**Locating a target maximum zone-centre phonon frequency without LO shift among crystals of three elements**

One candidate at a time, the maximum zone-centre phonon frequency without LO shift of 11 crystals of three elements is calculated with PBE in GPAW until one lies within 20.0 cm⁻¹ of 183.2 cm⁻¹.

For each candidate, the volume per atom is already known from earlier calculations:

| candidate | structure | volume per atom (Å³) |
|---|---|---|
| Al3AsP2 | P3m1 | 21.779 |
| YRuBi | half-Heusler | 24.596 |
| K5ICl4 | P4/mmm | 34.793 |
| TaNbW2 | Pmmm | 16.956 |
| KNbSe2 | P6_3/mmc | 23.151 |
| CdZnS2 | R3m | 22.950 |
| GeSnSe2 | Cm | 25.761 |
| AlBP2 | P-4m2 | 16.065 |
| Ti2AlCu | Pmmm | 15.294 |
| Li2HCl | P4/mbm | 14.028 |
| KSbS2 | R-3m | 26.534 |

Guiding the choice is a trend seen in earlier results for crystals of three elements, where a larger volume per atom mostly goes with a lower maximum zone-centre phonon frequency without LO shift.

The search opens with Li2HCl, which gives 897.6 cm⁻¹. This is too high, so a crystal with a larger volume per atom is next: K5ICl4, with 34.793 Å³. It gives 183.1 cm⁻¹. This crystal is the one the search was looking for, found after two runs.